The question here is which pressure brings the lattice parameter c of In2B3N5 (Fmm2) to 5.1398 Å, within 0.0005 Å. I ran vdW-DF-cx in SIESTA to find it. The available runs cover 0, 0.5, 1 and 1.5 GPa and nothing in between.

At 0 GPa the result is 5.1500 Å. At this point the value was too high, and it is known that pressure usually shortens the lattice parameters. Following that, I tried 1 GPa, which gave 5.1433 Å.

Drawing a straight line through the last two results puts the target at about 1.52 GPa. At 1.5 GPa, the nearest setting I can use, the result is 5.1399 Å. That is close enough, so no further runs were needed.